At which volume per atom does the pressure of As (diamond) reach -1.6 GPa, within 0.7 GPa? We answer this with LDA calculations in the unnamed code. We can run the calculation only at 23.367, 24.428, 25.49, 27.614 and 29.738 Å³.

The first run, at 29.738 Å³, gives -5.0 GPa. The value so far is too low. Since a smaller volume means a higher pressure, the next run moves to 27.614 Å³, which gives -2.1 GPa. With this value inside the tolerance, the search stops. It takes two runs in all.